At what biaxial strain in the (001) plane does the minimum direct gap of BaSrZr2O6 (Pmm2) reach 3.74 eV, within 0.02 eV? Calculations with PBE in the unnamed code were used to find out. Bear in mind that we can only look at -1.5, -0.75, 0, +0.75 and +1.5 %, since those are the settings for which runs can be done here.

A first calculation at 0 % yields 3.54 eV.

The value is below the target. With only one point the direction is not yet known, so we tried -1.5 % next and got 3.73 eV.

That meets the target within the tolerance, which ends the search after two runs.